I search for the biaxial strain in the (001) plane at which the density of TaTlO4 (Cmc2_1) comes to 8.577 g/cm³, accepting a deviation of 0.020 g/cm³. Each run is a PBE calculation in GPAW. Runs are only possible at -1.6, -0.8, 0, +0.8 and +1.6 %.

My first calculation is at 0 %, and the result is 8.690 g/cm³. So far the value is too high. From physics, stretching a crystal usually lowers its density. I therefore continue with +1.6 %, and the result is 8.493 g/cm³. I draw a straight line through the last two results. It meets the target near +0.92 %, so I run at +0.8 %, the closest setting, and get 8.591 g/cm³. With this I have met the target of 8.577 g/cm³ after three runs.

All runs from the steps above are listed below in the order I made them.

```
strain (%)	density (g/cm³)
0	8.690
1.6	8.493
0.8	8.591
```